In this part I wanted to find out at which share of N replaced by C the volume per atom of Ta2N (P-31m) reaches 13.70 Å³, within 0.02 Å³. To answer this I ran calculations with PET-MAD-S 1.6 in UPET. I could only run the calculations at 0, 33.3, 66.7 and 100 %.

I began with a run at 66.7 %, which gave 13.61 Å³. Since the result was too low and a single run did not show the direction, I ran a second calculation at 0 %, which gave 13.34 Å³.

From a linear estimate based on the last two runs, the target should be at about 89 %. I ran the closest available setting, 100 %, and got 13.71 Å³. Because this result is within the tolerance of the target, I did not need any further runs.

All of the runs from this section are summarised below in the order they were made.

```
share replaced (%)  volume per atom (Å³)
66.7                               13.61
0                                  13.34
100                                13.71
```